### Finding the share of Ga replaced by Al at which GaS (R-3m) has a desired maximum gap near the Fermi level

To establish the share of Ga replaced by Al at which the maximum gap near the Fermi level of GaS (R-3m) equaled 1.901 eV to within 0.009 eV, a series of v2-sregTM calculations was run in VASP 6.6.1. Prior to these calculations, the structures were relaxed with HSE06+D3. Only the settings 0, 7.14, 12.5 and 25 % were available for the calculations.

The first run, at 25 %, gave 1.719 eV. With the first result too low at an end of the available range, all remaining candidates lay on a single side. 12.5 % was tried next and gave 1.879 eV. Since the last change was in the correct direction but too small, we continued to 7.14 % and obtained 1.883 eV. The previous step moved toward the target without reaching it. A run further along, at 0 %, yielded 1.907 eV. The result was accordingly accepted as matching the target of 1.901 eV, and the search was stopped.